For CsBr (CsCl type), which thickness of a film with (110) faces brings the electron affinity to 1.066 eV? We accept a result within 0.005 eV. Calculations are done with HSE06@PBE, using GPAW. The atomic positions and cells were first relaxed with PBEsol. Runs are possible only at 9, 12, 15 and 18 Å.

At 18 Å, the first run gives 0.971 eV. As the first run was made at an end of the range and fell short, there is just one direction left to explore. Trying 15 Å gives 0.989 eV. Right direction, too short a step. Next run: 12 Å. Result: 1.008 eV. The value moved the right way. It is still short of the target. At 9 Å, further on, it is 1.067 eV. That is close enough to 1.066 eV. We stop here.